Finding the biaxial strain in the (0001) plane at which TaSnSe4 (P-3m1) reaches a target volume per atom

The task is to find the biaxial strain in the (0001) plane at which TaSnSe4 (P-3m1) has a volume per atom of 23.774 Å³, to within 0.100 Å³. Calculations with PBE+D3(BJ), performed in VASP, provide the answer. Only the settings -3, -1.5, 0, +1.5 and +3 % can be used in the calculations.

A first calculation is made at 0 %. The result is 23.329 Å³. The value obtained so far is too low. Since stretching a crystal usually gives it more volume, the next run uses +3 %, which gives 24.290 Å³.

From the last two runs, a linear estimate gives about +1.4 %. The next run is made at +1.5 %, the setting closest to it, with the result 23.828 Å³. This result lies within the tolerance of the target, and the search ends here.